Wanted is the biaxial strain in the (001) plane at which the strain normal to the plane of ScTaPb2O6 (Pmm2) comes to -1.212 %, give or take 0.200 %. The answer comes from calculations with CHGNet 0.3.0 in the chgnet package. Runs are possible only at -2, -1, +1 and +2 %.

The search begins at -2 %, which gives 2.211 %. So far the value is too high. It is known that a crystal that is stretched in a plane usually gets thinner across it. This points to +1 % as the next setting. The result is -1.128 %. This lies within the tolerance. The search ends after two runs.